Looking for a target Young's modulus among crystals of space group Pm

Which of these 14 crystals of space group Pm reaches a Young's modulus of 49.90 GPa (within 3.00 GPa)? We check one candidate after another with PET-MAD-S 1.6+D3(BJ) calculations in UPET 0.3.1.

From previous calculations, we already know the mean nearest-neighbour distance of every candidate. They are listed below.

| candidate | mean nearest-neighbour distance (Å) |
|---|---|
| Bi3SbTe3Se3 | 2.927 |
| Mo4TeSe2S5 | 2.450 |
| Al2GaIn2As5 | 2.482 |
| AlIn5P6 | 2.477 |
| Ga4AsP3 | 2.358 |
| In4AsP3 | 2.553 |
| Ga2In2SbAsP2 | 2.451 |
| Al4AsP3 | 2.371 |
| Hf3SiGe2N8 | 1.863 |
| In8Te2Se3S3 | 2.606 |
| YAlGa3In3N8 | 1.992 |
| Sb4Te2Se3S | 2.789 |
| Hf4TeSe6S | 2.647 |
| Sb4SeS3I4 | 2.716 |

The choice is guided by a trend seen in earlier results for crystals of space group Pm: the ones with a larger mean nearest-neighbour distance mostly have a lower Young's modulus.

The first candidate is Ga4AsP3, and its Young's modulus comes out as 119.53 GPa.

To bring the value down, we choose a crystal with a larger mean nearest-neighbour distance, namely Bi3SbTe3Se3 (2.927 Å). The result is 44.11 GPa.

A straight line through the last two results puts the target at a mean nearest-neighbour distance of about 2.883 Å. Of the candidates left, Sb4Te2Se3S comes nearest (2.789 Å), and it gives 48.42 GPa.

This is close enough to the target of 49.90 GPa, so the search ends with this crystal after three runs.